Locating a specified formation energy among crystals that contain zirconium

Among 14 crystals that contain zirconium, the search looks for one with a formation energy of −1.2470 eV/atom, within 0.1000 eV/atom. Each candidate is calculated separately with PBEsol in Quantum ESPRESSO 7.5. Earlier calculations give the mean nearest-neighbour distance of each candidate, listed below.

| candidate | structure | mean nearest-neighbour distance (Å) |
|---|---|---|
| ZrHfTaN3 | P3m1 | 2.2171 |
| ZrHf2TiWN5 | Imm2 | 2.1775 |
| ZrAs | P6_3/mmc | 2.6797 |
| Zr4Si7Ge | C2 | 2.6422 |
| ZrTi2MoN4 | P4/mmm | 2.1083 |
| Zr2Mo2C3N | R-3m | 2.2116 |
| ZrVRe | Imma | 2.7407 |
| ZrHfTiGeO8 | P2 | 1.9288 |
| ZrTiGe2 | P-6m2 | 2.7511 |
| MgZr2BrN3 | P4/mmm | 2.2414 |
| ZrO2 | Pbcn | 2.0386 |
| ZrHfGe2O8 | I-4m2 | 1.8121 |
| ZrSnC2 | P-4m2 | 2.1842 |
| Zr3Ge3N8 | R3 | 1.8980 |

The choice of candidate follows a trend from earlier results for crystals that contain zirconium: where the mean nearest-neighbour distance is larger, the formation energy is mostly higher as well. Calculation of ZrO2 comes first and gives −3.4775 eV/atom. To raise the result, the search moves to a larger mean nearest-neighbour distance, choosing ZrAs (2.6797 Å). Its result is −1.2199 eV/atom. That is within the tolerance, which ends the search with this crystal.